This section searches 15 gallium-doped crystals for a maximum gap near the Fermi level of 4.7 eV, with a tolerance of 0.2 eV. The calculations use r2SCAN in VASP and proceed candidate by candidate.

Earlier calculations give the change in volume per atom of every candidate. These values are collected in the following table.

\begin{tabular}{lrrr}
\hline
candidate & crystal structure & defect & change in volume (\%) \\
\hline
Si3Ge2SnN8 & C2 & Ga-doped, cell of 28 atoms & 2.28 \\
MgHg3Te4 & I-42m & Ga-doped, cell of 32 atoms & -0.04 \\
Rb2PbCl6 & Fm-3m & Ga-doped, cell of 36 atoms & -2.40 \\
Na2MgC2O6 & R-3 & Ga-doped, cell of 44 atoms & 3.88 \\
SiC & wurtzite & Ga-doped, cell of 36 atoms & 1.14 \\
Ba2ZnGe2O7 & P-42\_1m & Ga-doped, cell of 24 atoms & 0.47 \\
TiSi2GeO8 & Pm & Ga-doped, cell of 48 atoms & 0.62 \\
CdS & wurtzite & Ga-doped, cell of 36 atoms & -0.35 \\
Mg6ZnO7 & C2/m & Ga-doped, cell of 42 atoms & 1.60 \\
ZnTe & zinc blende & Ga-doped, cell of 32 atoms & 1.24 \\
Si3GeO8 & Immm & Ga-doped, cell of 36 atoms & 2.32 \\
Zn3CdHg2S6 & P3m1 & Ga-doped, cell of 36 atoms & 1.45 \\
ScAlO3 & R32 & Ga-doped, cell of 40 atoms & 0.80 \\
InAlN2 & P3m1 & Ga-doped, cell of 36 atoms & -1.88 \\
BaSi6N8O & Imm2 & Ga-doped, cell of 32 atoms & 2.14 \\
\hline
\end{tabular}

Earlier work on gallium-doped crystals shows a common tendency. Those with the larger change in volume per atom mostly also have the larger maximum gap near the Fermi level. The next candidate is chosen with this in mind. Starting with Ga-doped Ba2ZnGe2O7, we obtain 3.6 eV. The result falls short of the target. We therefore turn to Ga-doped Mg6ZnO7, whose change in volume per atom of 1.60 % is larger. Its value is 3.8 eV. This is too low, so a crystal with a larger change in volume per atom comes next. It is Ga-doped Si3GeO8, with a change in volume per atom of 2.32 %, and it gives 4.6 eV. With this result the target is met within the tolerance. This crystal is the answer, and the search took three runs.